Tuning of the volume per atom of HCl (Cmc2_1) by strain along [010] under uniaxial stress

At which strain along [010] under uniaxial stress does the volume per atom of HCl (Cmc2_1) come to 18.432 Å³, within 0.010 Å³? This is answered by PET-MAD-S 1.6+D3(BJ) calculations carried out in UPET. The settings available for runs are limited to -2.4, -1.2, 0, +1.2 and +2.4 %.

The calculation at 0 % yields 18.328 Å³.

It is known that stretching a crystal usually gives it more volume. With the current value too low, +2.4 % was therefore chosen next, and 18.437 Å³ was obtained.

With this, 18.432 Å³ is matched within the tolerance after two runs, and the search is closed.